# Crystals of space group Cm that contain sulfur: looking for a given formation energy

The task is to find which of 9 crystals of space group Cm that contain sulfur has a formation energy of −1.052 eV/atom, within 0.030 eV/atom. We calculate the formation energy for one candidate at a time with rev-vdW-DF2 in VASP 6.6.1.

We start from the volume per atom of each candidate, which earlier calculations provide. The table shows the values.

```
candidate     volume per atom (Å³)
Zr3SnS8                      22.88
Ge6Sn2SeS7                   22.09
Bi5SbTe8S                    33.71
Sn2SeS3                      23.86
ZrSnS4                       23.06
GeSnSb4Te4S4                 28.38
Hf2TaTe3S3                   24.62
Bi6Te3Se2S4                  29.56
Mo4Se5S3                     19.56
```

We can use a trend from earlier results here. For crystals of space group Cm that contain sulfur, those with a larger volume per atom mostly also have a higher formation energy.

For Bi5SbTe8S, the first crystal we try, the result is −0.222 eV/atom. That is too high, so we move to a crystal with a smaller volume per atom: Hf2TaTe3S3, at 24.62 Å³. It gives −1.059 eV/atom. That matches the target within the tolerance, and the search ends with this crystal.